Which of 14 crystals of space group P-3m1 has an elastic constant C11 of 157 GPa, within 3 GPa? The elastic constant C11 is calculated with LDA in CP2K, one candidate at a time. Known volume per atom of the candidates, from earlier calculations:

```
candidate,volume per atom (Å³)
Al2S3,17.8
GeBi2Sb2Te7,31.0
CaH2O2,10.0
Ge2Sb2Se5,23.6
ZnPb2Te2S,26.1
Al2Ge2Te5,26.0
Al2Ge2Se5,20.9
Pb6SeS5,24.9
Sc2Ge2Te5,27.1
Sc2Ge2Se5,22.2
SnSeS,23.0
Y2InN3,13.4
ZrTiS4,19.1
CdPb2Te2S,27.6
```

Among crystals of space group P-3m1, a larger volume per atom has mostly gone with a lower elastic constant C11 in earlier results. The choice of the next candidate relies on this, within crystals of space group P-3m1 only. The first candidate is Al2Ge2Se5, with an elastic constant C11 of 107 GPa. This is too low, so a crystal with a smaller volume per atom is next: Al2S3, with 17.8 Å³. It gives 172 GPa. A linear estimate through the last two points gives a volume per atom of about 18.5 Å³, so ZrTiS4, at 19.1 Å³, is next. It yields 155 GPa. This matches the target of 157 GPa within the tolerance, so the crystal is the one looked for.